### Screening crystals that contain chlorine for a chosen value of the band gap

Here the search runs over 9 crystals that contain chlorine, seeking a band gap of 7.374 eV within 0.100 eV. We compute one candidate at a time, with PBE0 in PySCF 2.15.1. Before these calculations, the structures were relaxed using PBE+D3(BJ), which is not the method used for the values here. We already have the mean atomic mass for all candidates. These values are listed here.

\begin{tabular}{lrr}
\hline
candidate & structure & mean atomic mass (u) \\
\hline
AlCl3 & C2/m & 33 \\
HfTiN2Cl2 & Pmm2 & 54 \\
BiTeCl & P6\_3mc & 124 \\
ZnHgNCl & P3m1 & 79 \\
Al2Se2BrCl & Pmm2 & 55 \\
LiAlCl4 & P-4m2 & 29 \\
TiSnN2Cl2 & Pmm2 & 44 \\
ZnPbNCl & P3m1 & 81 \\
ZnCdNCl & P3m1 & 57 \\
\hline
\end{tabular}

In earlier results for crystals that contain chlorine, candidates with a higher mean atomic mass have mostly had a smaller band gap, which points the search in a useful direction.

We start with Al2Se2BrCl, whose band gap comes out as 2.701 eV. To bring the value up, we pick AlCl3, whose mean atomic mass of 33 u is lower. This yields 7.336 eV. That matches 7.374 eV within the tolerance, so this crystal is the one sought, found after two runs.